### Choosing the share of Zn replaced by Mg that gives ZnO (wurtzite) a target band gap

We search for the share of Zn replaced by Mg that gives ZnO (wurtzite) a band gap of 2.502 eV within 0.200 eV. The band gap is calculated with PBE in VASP. Only the settings 0, 16.7, 50, 83.3 and 100 % are available for calculation.

Starting at 50 %, the result is 2.013 eV. The value lies too low. To find which way to go, the next run is at 16.7 %, and it gives 1.124 eV.

The last two runs, joined by a straight line, point to about 68 %. The closest available setting, 83.3 %, gives 2.926 eV. The settings 50 % and 83.3 % are neighbours among those available. The target of 2.502 eV lies between their results. Neither result is within the tolerance. The closer one comes from 83.3 %, with 2.926 eV. A straight line between the two results reaches the target at about 68 %.